Searching among crystals that contain calcium for a given Debye temperature

Among 12 crystals that contain calcium, we seek one whose Debye temperature is 424.8 K, to within 9.0 K. Each candidate is calculated in turn with MACE-MPA-0, using MACE.

Each candidate's mean atomic mass is known already, and the table below lists it.

```
candidate	structure	mean atomic mass (u)
CaZnO2	R3m	34.4
Ca2TaBiO6	C2/m	56.6
SrCaFe4As4	Cmmm	65.1
CaNi3C	Pm-3m	45.6
Ca2LaTaO6	C2/m	49.6
CaMoSnO6	P312	39.0
CaMgAl4O8	F-43m	21.5
CaZrSeO2	P4/mmm	48.5
Ca4Zr3HfS12	Pm	49.9
CaAg2O2	C2/c	57.6
SrCaCd2	Heusler	88.1
SrCaPt6O8	Pm-3	89.1
```

Since earlier results for crystals that contain calcium show that a higher mean atomic mass mostly accompanies a lower Debye temperature, we let the mean atomic mass guide the choice.

The first candidate is SrCaFe4As4. Its Debye temperature comes out as 317.3 K.

As the result is too low, we proceed to CaZrSeO2, whose mean atomic mass of 48.5 u is lower. The calculation gives 420.6 K.

The result matches the target of 424.8 K within the tolerance, so this is the crystal we were looking for.